Picking one crystal from crystals of two elements by its minimum optical phonon frequency

Among 12 crystals of two elements, one with a minimum optical phonon frequency of 209.8 cm⁻¹, within 8.0 cm⁻¹, is sought. Each candidate gets its own r2SCAN+D3(BJ) calculation in VASP. The candidates, with volume per atom as known from earlier calculations:

| candidate | volume per atom (Å³) |
|---|---|
| BeTe (R-3m) | 23.415 |
| MgI2 (CdI2 type) | 34.242 |
| TiSe2 (CdI2 type) | 21.765 |
| CuS2 (R-3m) | 15.975 |
| InSe (C2/m) | 26.860 |
| BS (P-3m1) | 13.782 |
| SbI3 (P6_3) | 43.541 |
| InS (P6_3/mmc) | 26.459 |
| C5Br4 (P2_1/c) | 21.294 |
| NiO2 (CdI2 type) | 9.709 |
| SnSe2 (CdI2 type) | 26.287 |
| GeS2 (P4_2/nmc) | 22.213 |

For crystals of two elements, earlier calculations found a lower minimum optical phonon frequency mostly where the volume per atom is larger. The next candidate is picked on that basis.

The first candidate is C5Br4. Its minimum optical phonon frequency comes out as 18.2 cm⁻¹.

Since the value is too low, NiO2 is tried next for its smaller volume per atom of 9.709 Å³. It gives 531.2 cm⁻¹.

A straight line through the last two results puts the target at a volume per atom of about 16.967 Å³. Of those left, CuS2 comes nearest (15.975 Å³) and gives 117.0 cm⁻¹.

A linear estimate from the last two results points to a volume per atom near 14.571 Å³. The closest remaining candidate is BS, at 13.782 Å³, which gives 210.9 cm⁻¹.

This is the crystal sought, and the search ends.